Choosing the biaxial strain in the (0001) plane for a set volume per atom in Mg3BiSb (P3m1)

This search looks for the biaxial strain in the (0001) plane that gives Mg3BiSb (P3m1) a volume per atom of 26.995 Å³ ± 0.060 Å³. The runs are made with r2SCAN in the unnamed plane-wave code. The available settings are limited to -1.6, -0.8, 0, +0.8 and +1.6 %.

The first run, at +1.6 %, gives 27.668 Å³.

So far the value is too high. It is known that stretching a crystal usually gives it more volume. This points to 0 % as the next setting. The result is 27.021 Å³. This is within the tolerance. The search ends.